### Matching a desired maximum zone-centre phonon frequency without LO shift across crystals of space group R3m that contain sulfur

The aim is to identify one of 11 crystals of space group R3m that contain sulfur with a maximum zone-centre phonon frequency without LO shift of 324.06 cm⁻¹, accurate to 8.00 cm⁻¹, and PBE+D3(BJ) calculations in GPAW 26.7.0 are carried out candidate by candidate. For each of the candidates, the mean nearest-neighbour distance has already been calculated in earlier work, and these values are collected in the table below.

```
candidate  mean nearest-neighbour distance (Å)
Sb2TeSeS                                  2.85
SbAsTe2S                                  2.83
WTeS                                      2.52
InS                                       2.53
Sb2Te2S                                   2.89
ReSeS                                     2.44
In2SeS                                    2.59
MoS2                                      2.40
MoTeS                                     2.51
GaInS2                                    2.45
GaS                                       2.36
```

The choice of candidates was guided by earlier results for crystals of space group R3m that contain sulfur, in which a larger mean nearest-neighbour distance is mostly accompanied by a lower maximum zone-centre phonon frequency without LO shift.

In2SeS is taken as the first candidate and yields 263.27 cm⁻¹. Too low a result leads next to GaInS2, whose mean nearest-neighbour distance of 2.45 Å is smaller, and the calculation gives 329.36 cm⁻¹. As this result meets the target within the tolerance, this crystal is the one being looked for, and the search was complete after two runs.